This search looks for the pressure at which the band gap of AsCl5 (C2/m) equals 1.95 eV, to within 0.01 eV. All runs are done with TASK in GPAW 26.7.0. Relaxation of the structures was done earlier, using HSE06+D3. Runs can only be done at 0, 0.5, 1, 1.5 and 2 GPa.

At 1 GPa, the first value is 1.92 eV. Too low so far. To learn the direction, a second run is made at 0 GPa, giving 1.85 eV.

By a linear estimate from the last two runs, the target lies at about 1.43 GPa. The next run uses the nearest setting, 1.5 GPa, and gives 1.95 eV. That lies within the tolerance around the target of 1.95 eV. The search stops here.